## Looking for the pressure that gives AlNi (CsCl type) the wanted volume per atom

This search looks for the pressure that brings the volume per atom of AlNi (CsCl type) to 11.41 Å³ (tolerance 0.02 Å³). Calculations use PBEsol in GPAW. The available settings are limited to 0, 1.5, 3 and 6 GPa, and the answer must be sought among these.

At 0 GPa the first run comes out at 11.78 Å³. The value so far is too high. Since pressure lowers the volume per atom, the next run uses 1.5 GPa, which gives 11.68 Å³. The linear estimate says about 5.6 GPa. We ran the nearest available setting, 6 GPa, and got 11.40 Å³. This falls within the tolerance of the target, and the search ends after three runs.